This search looks among 9 crystals that contain selenium for a band gap of 1.04 eV within 0.07 eV. Each candidate is calculated in turn with HSE06 in PySCF. All structures come from an earlier relaxation with PBEsol. Below, each candidate is listed with its known mean atomic mass.

| candidate | structure | mean atomic mass (u) |
|---|---|---|
| LiIn3As2Se2 | P-4m2 | 82 |
| CsRbSe | P4/nmm | 99 |
| HgSe | wurtzite | 140 |
| SbTeSe | C2/m | 109 |
| CdHgSeS | R3m | 106 |
| HgSe | P3_121 | 140 |
| GeSe2 | I-42d | 77 |
| HgPb3SeS3 | Pm | 125 |
| Cd4Se3S | P-4m2 | 90 |

Guiding the choice is a rule from earlier results for crystals that contain selenium: as mean atomic mass rises, band gap mostly falls.

The search begins with Cd4Se3S, which gives 1.37 eV. Since the result is too high, CsRbSe is chosen next for its higher mean atomic mass of 99 u, and it gives 2.80 eV. That is further from the target than before, so the mean atomic mass of CsRbSe did not predict it well. The search continues. Since the result is above the target, HgSe (P3_121) is chosen next for its higher mean atomic mass of 140 u. Its result is 1.03 eV. With this result the crystal that was looked for has been found.